## Matching a desired minimum direct gap within crystals that contain tellurium

Which of 9 crystals that contain tellurium has a minimum direct gap of 1.36 eV, within 0.10 eV? To answer this, the minimum direct gap is calculated candidate by candidate at the G0W0@PBE level using VASP 6.6.1. Structural relaxation was carried out beforehand at the PBEsol level. Each candidate is listed below together with its mean atomic mass, which is known beforehand.

```
candidate   structure  mean atomic mass (u)
SrLi3GaTe4      P-43m                 76.51
LiYTe2           R-3m                 87.76
ScBiTeO2         I4mm                 82.71
Sr2PtTeO6        C2/m                 59.39
ZnCd2Te2Se       P3m1                104.06
GeSnTe2            Cm                111.63
ZnCdTeSe          R3m                 96.09
CsLiTe         P4/nmm                 89.15
La2TeS2        I4/mmm                 93.91
```

For crystals that contain tellurium, earlier data suggest that the minimum direct gap is mostly smaller where the mean atomic mass is higher, which is used to direct the search.

The search starts with La2TeS2, yielding 1.92 eV.

The result is above the target, so ZnCdTeSe, with a higher mean atomic mass of 96.09 u, is calculated next and gives 1.52 eV.

As this exceeds the target, a crystal with a higher mean atomic mass is chosen next: ZnCd2Te2Se, with 104.06 u, which gives 1.02 eV.

On the basis of the results obtained and the rule guiding the search, the sought crystal is expected to have a mean atomic mass between 96.09 u and 104.06 u. None of the remaining untested candidates falls within this interval, and the search therefore ends without a match after three runs. The closest result was obtained for ZnCdTeSe, at 1.52 eV.